### Tuning the volume per atom of PbSe (rock salt) by share of Se replaced by Te

Goal: find the share of Se replaced by Te that brings the volume per atom of PbSe (rock salt) to 30.4 Å³, give or take 0.3 Å³. Method: MACE-MPA-0, code: MACE. Calculations can be done at 0, 25, 75 and 100 %, and at no other setting.

Our first setting is 75 %. It gives 34.3 Å³. We are above the target and do not yet know which way to move. So the next run is at 25 %, which gives 31.7 Å³. Right direction, too small a step. So we continue to 0 % and get 30.2 Å³. That is within the tolerance, so the search ends here. Interpolation between our runs puts the exact value of 30.4 Å³ at roughly 3.3 %.